The task was to identify which of 14 crystals of space group Immm has a density of 3.92 g/cm³ within 0.30 g/cm³. The density was computed successively for individual candidates with PBE in the unnamed plane-wave code.

The following table gives the known mean atomic mass of each candidate.

| candidate | mean atomic mass (u) |
|---|---|
| Hf2B2O | 78.9 |
| Zn | 65.4 |
| Mg3Se | 38.0 |
| Mg3Zn2O5 | 28.4 |
| Tl | 204.4 |
| Si2N | 23.4 |
| GaB2 | 30.4 |
| SnTe3 | 125.4 |
| MgSi4N2 | 23.5 |
| Be2Si | 15.4 |
| TiTa2 | 136.6 |
| LiH2 | 3.0 |
| CaB3 | 18.1 |
| PdRu2B4 | 50.3 |

Earlier results for crystals of space group Immm show that those with a higher mean atomic mass mostly have a higher density. This trend was used to guide the choice among the candidates.

We began with Hf2B2O, for which the density is 10.44 g/cm³.

To lower the result, we selected a crystal with a lower mean atomic mass: LiH2, at 3.0 u. Its calculation yields 0.75 g/cm³.

A straight line through the two most recent results meets the target at a mean atomic mass near 27.8 u. The nearest remaining candidate, Mg3Zn2O5 with 28.4 u, gives 4.79 g/cm³.

Fitting a straight line to the last two points, the target corresponds to a mean atomic mass near 22.9 u. Si2N, at 23.4 u, is the nearest candidate left and yields 2.08 g/cm³.

As the result falls short of the target, we turned to a crystal with a higher mean atomic mass, namely MgSi4N2 (23.5 u), which yields 2.59 g/cm³.

With the target set at 3.92 g/cm³, the search did not yield a matching crystal. The rule applied throughout, together with the results obtained, constrains the mean atomic mass of the wanted crystal to lie between 23.5 u and 28.4 u. None of the candidates not yet examined falls in this window, and the best approximation remains Mg3Zn2O5, with 4.79 g/cm³.